**Biaxial strain in the (0001) plane as a control parameter for the mean nearest-neighbour distance of K2BrCl (R-3m)**

The aim here is to find the biaxial strain in the (0001) plane at which the mean nearest-neighbour distance of K2BrCl (R-3m) equals 3.174 Å to within 0.001 Å. The calculations use r2SCAN+D3(BJ) as implemented in VASP 6.6.1. Calculations are available only at -0.5, 0, +0.5 and +1 %.

Beginning at 0 %, the calculation returns 3.170 Å.

So far the value is too low. It is known that stretching a crystal usually moves its atoms apart. The next run accordingly used +1 % and obtained 3.179 Å.

A linear estimate from the last two runs places the target near +0.44 %. The closest setting that can be used is +0.5 %, and it yields 3.174 Å.

The result is close enough to 3.174 Å to lie within the tolerance, so the search stops here.